The question addressed here is at which pressure the density of RhIrO4 (Cmmm) equals 9.78 g/cm³ to within 0.02 g/cm³. Calculations with r2SCAN in the unnamed code are used to answer it. The available runs are restricted to the settings 0, 4, 8, 12 and 16 GPa.

At 0 GPa, the first run yields 9.46 g/cm³.

As the current value is too low and pressure raises the density, the search moves to 8 GPa. The result there is 9.73 g/cm³.

The last step brought the result closer without reaching the target. A further step to 16 GPa gives 9.97 g/cm³.

With the target between the values obtained at 8 GPa and 16 GPa, the next run is placed at 12 GPa. The result is 9.85 g/cm³.

Neither 8 GPa nor 12 GPa, which are neighbours among the available settings, gives a result within the tolerance, although the target of 9.78 g/cm³ lies between them. The nearest is 8 GPa with 9.73 g/cm³. Interpolating linearly, the target would be reached at about 9.7 GPa.